Tuning the band gap of GaSb (zinc blende) through the biaxial strain in the (001) plane

To find the biaxial strain in the (001) plane at which GaSb (zinc blende) attains a band gap of 0.444 eV, within 0.009 eV, we performed a series of r2SCAN calculations with VASP. Since runs are possible only at -2, -1, 0 and +1 %, the answer is restricted to these values.

We began at 0 %, where the calculation yields 0.380 eV. The result lies below the target. Because one run alone does not indicate the direction of change, we carried out a second calculation at -1 %, which yields 0.427 eV. Because the value moved towards the target but fell short, we went on to -2 %, where the calculation yields 0.472 eV. The search closed without success. Of the two adjacent settings -2 % and -1 %, whose results enclose the target of 0.444 eV, -1 % comes nearer with 0.427 eV, but still lies outside the tolerance, as does the other. Interpolating linearly between them gives about -1.4 % for the target.